For ScS (rock salt), the density of states near the Fermi level depends on the share of Sc replaced by Lu. Runs with PBEsol in FLEUR find the share of Sc replaced by Lu that gives 0.512 states/eV per atom, within 0.005 states/eV per atom. The crystal structures were relaxed beforehand with PBE, a different method. The choice of setting is limited to 0, 25, 50, 75 and 100 %.

Run 1 is at 50 %. It gives 0.484 states/eV per atom. This is too low. The direction is not yet known, so a second run is made at 0 %. It gives 0.522 states/eV per atom.

The target lies between the results at 0 % and 50 %. The next run is at 25 %, between them. It gives 0.509 states/eV per atom. This matches 0.512 states/eV per atom within the tolerance. The search stops after three runs.

The runs are collected in the table below. The order is that of execution.

| share replaced (%) | DOS within 0.4 eV of the Fermi level (states/eV per atom) |
|---|---|
| 50 | 0.484 |
| 0 | 0.522 |
| 25 | 0.509 |